The task was to find which of 13 crystals of space group P3m1 that contain carbon had a formation energy of 0.284 eV/atom, within 0.050 eV/atom. The formation energy was calculated with revPBE in GPAW 26.7.0 for one candidate at a time.

Before the search began, we collected the volume per atom of each candidate from earlier calculations, as shown in the table.

\begin{tabular}{lr}
\hline
candidate & volume per atom (Å³) \\
\hline
Ta2NbVC2 & 13.5 \\
NbGaC2 & 14.2 \\
Ta2VMoC2 & 13.1 \\
ZrTaCN & 11.8 \\
TiTaCN & 10.6 \\
VGaC2 & 12.8 \\
TiNbC & 13.7 \\
TiWC & 12.8 \\
TiMoC & 12.8 \\
HfTaCN & 11.7 \\
HfWC & 14.3 \\
Ta2VWC2 & 13.1 \\
Si2Ge2SnC & 20.4 \\
\hline
\end{tabular}

For crystals of space group P3m1 that contain carbon, earlier results had shown that the volume per atom and the formation energy mostly rose together, with a larger volume per atom giving a higher formation energy. We relied on this when choosing. The calculation for the first candidate, TiNbC, gave −0.594 eV/atom. The result was below the target, and we moved to a larger volume per atom with Si2Ge2SnC (20.4 Å³), which gave 0.274 eV/atom. With this result close enough to 0.284 eV/atom, the search among the crystals was complete.